To locate the share of Se replaced by I that brings the maximum gap near the Fermi level of MgSe (zinc blende) to 1.834 eV (tolerance 0.070 eV), we carried out a series of r2SCAN calculations with VASP. Calculations are available only at the following settings: 0, 3.7, 6.25 and 12.5 %.

The first run, at 0 %, gives 3.338 eV. The first run used the extreme setting and returned a value that was too high. This left settings on a single side of it, of which 3.7 % was tried next. The result was 3.284 eV.

The value approached the target but did not reach it. A run further along, at 6.25 %, gives 3.164 eV. The previous change moved the value toward the target without reaching it. Proceeding further, to 12.5 %, yields 1.855 eV. The result is within the tolerance, so no further runs were required.